The target here is a density of states near the Fermi level of 1.241 states/eV per atom for Ta3Nb3Sn2 (Pmm2), accepted within 0.008 states/eV per atom. Runs at different values of the strain along [100] under uniaxial stress are calculated with LDA in SIESTA until one meets it. The calculations start from structures that were relaxed earlier with PBEsol. Runs are available only at the following settings: -2, -1, 0, +1 and +2 %.

The starting point is 0 %, and the result there is 1.184 states/eV per atom.

This is below the target, and a single run does not show which way to move, so a second run is made at −1 %. It gives 1.135 states/eV per atom.

A linear estimate from the last two results places the target near +1.2 %. The next run is therefore at +1 %, the closest setting available, and it gives 1.219 states/eV per atom.

The last step went the right way but not far enough, so the next run is at +2 %, further on. It gives 1.243 states/eV per atom.

This value matches 1.241 states/eV per atom within the tolerance, which ends the search.